## Search among crystals that contain tantalum for a target density of states near the Fermi level

This entry searches 12 crystals that contain tantalum for a density of states near the Fermi level of 0.49 states/eV per atom within 0.03 states/eV per atom. Each candidate is calculated in turn with r2SCAN+rVV10 in the unnamed plane-wave code. Known mean nearest-neighbour distance of the candidates, from earlier calculations:

```
candidate	mean nearest-neighbour distance (Å)
TaPtTe4 (P2/m)	2.73
TaNiGe (P6_3mc)	2.46
TiTaAl2 (P2/m)	2.82
TaPtSe2S2 (C2/m)	2.47
TaRe (Cmmm)	2.72
TaSi3Ge2C2 (P3m1)	2.12
TiTaTe2Se2 (P-6m2)	2.69
HfTaNbRu3 (P4mm)	2.72
TaMo2S6 (C2/m)	2.41
Ta2Co4Si3Ge (Amm2)	2.31
TaIr5 (C2/m)	2.72
Ca2TaBiO6 (P4/mmm)	2.21
```

Among crystals that contain tantalum, a larger mean nearest-neighbour distance has mostly gone with a higher density of states near the Fermi level in earlier results. The choice of the next candidate relies on this, within crystals that contain tantalum only.

The search begins with TaPtTe4, whose density of states near the Fermi level comes out at 0.58 states/eV per atom. The result exceeds the target. Next is TiTaTe2Se2, whose mean nearest-neighbour distance is smaller at 2.69 Å, and it gives 0.57 states/eV per atom. Too high: the search moves to a smaller mean nearest-neighbour distance, choosing TaPtSe2S2 (2.47 Å). The result is 0.49 states/eV per atom. This crystal is the one that was looked for. No further candidates are checked.